For KF (rock salt), which biaxial strain in the plane normal to [001] brings the volume per atom to 19.6 Å³, within 0.1 Å³? Each trial is a PBE calculation in the unnamed plane-wave code. The available settings are -3, -2.5, -1, 0 and +1.5 %. There are no runs at any other setting.

The first run is at -3 % and gives 19.0 Å³. Current value: too low. The physics says that stretching a crystal usually gives it more volume, so the next setting is -1 %, and it yields 19.6 Å³. This lies within the tolerance of the target, and the search is done.